# Maximum zone-centre phonon frequency without LO shift of GaAlP2 (P3m1) as a function of pressure

The target is a maximum zone-centre phonon frequency without LO shift of 447.65 cm⁻¹ for GaAlP2 (P3m1), within 2.00 cm⁻¹. The setting to vary is the pressure. Each run uses PBEsol in VASP 6.6.1. Runs are possible only at 0, 2, 4 and 8 GPa.

First run: 4 GPa. Result: 459.77 cm⁻¹. The result is too high. To find which way to go, the next run is at 8 GPa. It gives 480.55 cm⁻¹.

A straight line through the last two runs reaches the target at about 1.7 GPa. The nearest available setting is 2 GPa. It gives 448.35 cm⁻¹. This is within the tolerance. The search ends.